Setting the lattice parameter a of Ta2S5 (Cmmm) through the choice of pressure

We look for the pressure that brings the lattice parameter a of Ta2S5 (Cmmm) to 4.77 Å, to within 0.01 Å, with PET-OMAD-S calculations run in UPET. No setting other than 0, 1.5, 3 and 4.5 GPa can be run.

We start at 0 GPa and obtain 4.83 Å. The value so far is too high. Since pressure usually shortens the lattice parameters, the next setting is 3 GPa, which gives 4.79 Å. From a straight line through the last two points, the target lies at about 4.5 GPa. At 4.5 GPa, the nearest available setting, the run gives 4.77 Å. The result is close enough to 4.77 Å, and the search ends here.